At which biaxial strain in the (100) plane does the minimum direct gap of Ga2SeS2 (Imm2) reach 1.470 eV, within 0.006 eV? This is answered by calculations with HSE06@PBE in GPAW 26.7.0. The structures were not relaxed with the method used here but were obtained earlier with PBE. Only the settings -1.2, 0, +1.2 and +2.4 % can be computed.

Starting at +2.4 %, the calculation gives 1.427 eV. An extreme setting was used first, and the value it produced is below the target. Because no setting lies further out, the search proceeds inward to 0 %, which gives 1.516 eV. A straight line through the last two points puts the target near +1.2 %. We run at +1.2 %, the nearest available setting, and obtain 1.474 eV. The target is reached within the tolerance after three runs, and the search ends here.